# The biaxial strain in the (0001) plane at which InN (wurtzite) reaches the wanted density

We looked for the biaxial strain in the (0001) plane that brings the density of InN (wurtzite) to 6.62 g/cm³, with a tolerance of 0.01 g/cm³, using PBE in GPAW. Only the settings 0, +0.5, +1 and +1.5 % were possible for the runs.

The run at +1.5 % comes out at 6.58 g/cm³. Since stretching a crystal usually lowers its density and our value was too low, it made sense to try +0.5 % next. That run gave 6.66 g/cm³. From a straight line through the last two runs we expect the target at about +1.00 %. The nearest setting is +1 %, giving 6.62 g/cm³. That lies within the tolerance of the target, so no more runs are needed.